Our goal is a band gap of 5.51 eV for Si3GeO8 (C2), within 0.01 eV, and the setting we can change is the biaxial strain in the (001) plane. We find it by running r2SCAN calculations in VASP 6.6.1. The settings available to us are limited to -2.4, -1.2, 0, +1.2 and +2.4 %, so the search has to stay within these values.

The first run, at -2.4 %, gives 5.60 eV. With 0 %, the next run gives 5.55 eV. We chose this setting because the first run, made at one end of the range, gave a value that was too high, which leaves only the settings on one side. The last two runs define a straight line, and that line reaches the target near +1.9 %. The closest setting on offer is +2.4 %. It gives 5.48 eV. A straight line through the last two runs reaches the target at about +1.4 %. The nearest setting available is +1.2 %, and it gives 5.51 eV. That result lies within the tolerance, and we can stop here. The search took four runs.